This section determines the thickness of a film with (111) faces for which SrF2 (fluorite) attains an electron affinity of 1.122 eV, to within 0.004 eV, using HSE06@PBE calculations in GPAW 26.7.0. All structures entering these calculations had previously been relaxed with PBE. Only the settings 6.8, 10.1, 13.5 and 16.9 Å are available for the runs.

The first calculation, at 10.1 Å, gives 1.172 eV. With the value above the target and only one run available, it is not clear in which direction to proceed, so the setting is tried at 6.8 Å as well. This gives 1.205 eV. This moved away from the target, and the search therefore turns to the other side, to 16.9 Å, where the result is 1.121 eV. This is close enough to the target to end the search, which took three runs in total.

The table below lists all of the runs described above, in the order in which they were carried out.

```
thickness (Å)  electron affinity (eV)
10.1                            1.172
6.8                             1.205
16.9                            1.121
```